What biaxial strain in the (0001) plane brings the mean nearest-neighbour distance of AlGa3O6 (R3) to 1.920 Å, within 0.001 Å? This was settled by calculations with r2SCAN, using the unnamed plane-wave code. Calculations are restricted to the settings -0.8, 0, +0.8 and +1.6 %, and no others can be run.

The first run, at 0 %, gave 1.901 Å. So far the value is too low. The next setting, +0.8 %, was picked on the side indicated by the fact that stretching a crystal usually moves its atoms apart, and it gave 1.911 Å. A straight line through the last two results gives about +1.52 % for the target. The nearest available setting is +1.6 %, which gave 1.920 Å. The tolerance is met by this value, so the search was concluded.